# Worked exercise: setting the lattice parameter a of LaMgTl (P-62m) through the share of Tl replaced by Ga

The exercise asked at which share of Tl replaced by Ga the lattice parameter a of LaMgTl (P-62m) reached 7.86 Å, within 0.01 Å. Calculations with PBE in Quantum ESPRESSO 7.5 were used to answer it. Only 0, 33.3, 66.7 and 100 % were open to calculation, so the answer had to be chosen from among these values.

We began at 33.3 % and obtained 7.77 Å.

The value was too low. Since one run could not tell us the direction, we tried 66.7 % next and obtained 7.71 Å.

The result had moved away from the target, so 0 %, on the opposite side, was tried next, with 7.87 Å as the result.

This fell within the tolerance, so the search was complete after three runs.

The following table summarises the runs in the order in which they were done.

| share replaced (%) | a (Å) |
|---|---|
| 33.3 | 7.77 |
| 66.7 | 7.71 |
| 0 | 7.87 |